**Working out the pressure needed for a given Fermi velocity in Ti (P6/mmm)**

What we set out to find was the pressure that brought the Fermi velocity of Ti (P6/mmm) to 2.223 ×10⁵ m/s within 0.010 ×10⁵ m/s, using vdW-DF calculations in SIESTA 5.4.2. Only the settings 0, 3, 6 and 12 GPa are admissible for the calculations.

We started at 0 GPa and got 2.081 ×10⁵ m/s.

That first run, at the outermost setting, gave a value that was too low. Nothing lay past it, so we went the other way to 6 GPa, and the result was 2.226 ×10⁵ m/s.

That landed within the tolerance, which ended the search.